**Screening crystals of four elements by mean nearest-neighbour distance**

Target: a mean nearest-neighbour distance of 1.71 Å, within 0.03 Å. Candidates: 13 crystals of four elements. Each is calculated in turn with SevenNet-0+D3(BJ) in SevenNet.

The table lists the known mean atomic mass for each candidate.

| candidate | mean atomic mass (u) |
|---|---|
| ZrSnSe3S (Cm) | 80 |
| HfSi2GeO8 (I-4m2) | 36 |
| Zr2HfSiO8 (Immm) | 43 |
| Zr2HfGeO8 (Pmm2) | 47 |
| MgIn4CdO8 (F-43m) | 52 |
| TaBi2SbO8 (Cm) | 71 |
| HfSiN2O (Cc) | 50 |
| Sc2GaInO6 (P-6m2) | 37 |
| Ga3InSe2S2 (P3m1) | 68 |
| Sr2TaInO6 (Fm-3m) | 57 |
| BaTi2PbO6 (I4mm) | 54 |
| Ba2HfTiO6 (Amm2) | 60 |
| GaTlBi2O6 (P-6m2) | 79 |

For crystals of four elements, earlier results link a higher mean atomic mass to a larger mean nearest-neighbour distance in most cases, which helps pick the next candidate. First: Zr2HfGeO8. Result: 2.03 Å. That is too high, so the next candidate has a lower mean atomic mass: HfSi2GeO8, at 36 u. It gives 1.70 Å. This is the crystal that was looked for, so the search ends.